Which of the crystals with the Heusler structure that contain ruthenium has the wanted elastic constant C11

The aim is to find, among 12 crystals with the Heusler structure that contain ruthenium, a crystal whose elastic constant C11 is 197.22 GPa, to within 7.00 GPa. Candidates are calculated one after the other using SevenNet-l3i5 in SevenNet.

The table below lists the formation energy of each candidate, taken from earlier calculations.

```
candidate  formation energy (eV/atom)
Ru2SiGe                       -0.4118
AlRu2Mo                       -0.5069
FeRu2Bi                        0.3372
CoAg2Ru                        0.7397
Fe2RuPb                        0.5392
CoCu2Ru                        0.3480
GaFe2Ru                       -0.0162
Hf2NiRu                       -0.5975
CdNi2Ru                        0.2607
NbAgRu2                        0.1011
Ru2SiAs                       -0.2241
Ni2RuSn                       -0.0099
```

The choice here is guided by earlier results for crystals with the Heusler structure that contain ruthenium, where a higher formation energy has mostly come with a lower elastic constant C11.

The first crystal calculated is Hf2NiRu. Its elastic constant C11 is 218.24 GPa. That is above the target. Next comes AlRu2Mo, with a higher formation energy of -0.5069 eV/atom, and it gives 306.82 GPa. AlRu2Mo breaks the rule of thumb, moving away from the target. So the formation energy is only a rough guide, and the search goes on from here. Since the result is above the target, a crystal with a higher formation energy comes next. NbAgRu2, at 0.1011 eV/atom, gives 250.55 GPa. A straight line through the last two results puts the target at a formation energy of about 0.6773 eV/atom. Of the candidates left, CoAg2Ru comes nearest, at 0.7397 eV/atom, and gives 117.44 GPa. From a straight line through the last two points, the target corresponds to a formation energy of roughly 0.3570 eV/atom. Among the remaining crystals, CoCu2Ru with 0.3480 eV/atom comes closest. It gives 195.29 GPa. That matches 197.22 GPa within the tolerance, so this crystal is the one sought, found after five runs.